**Finding the pressure that gives YFeNi4Se8 (F-43m) the wanted lattice parameter a**

For YFeNi4Se8 (F-43m), we want the pressure at which its lattice parameter a equals 10.43 Å within 0.01 Å. Runs with MACE-MPA-0 in MACE settle this. Calculations were possible only at 0, 1.5, 3, 4.5 and 6 GPa.

We start at 4.5 GPa, which gives 10.31 Å. The value so far is too low. Since pressure usually shortens the lattice parameters, the next setting should lie on the side that corrects this, so we try 3 GPa, which gives 10.37 Å. Going by a straight line through the last two runs, the target lies at about 1.5 GPa. So the next run is at 1.5 GPa, the nearest possible setting, which gives 10.44 Å. The result is within the tolerance, so the search is complete after three runs in total.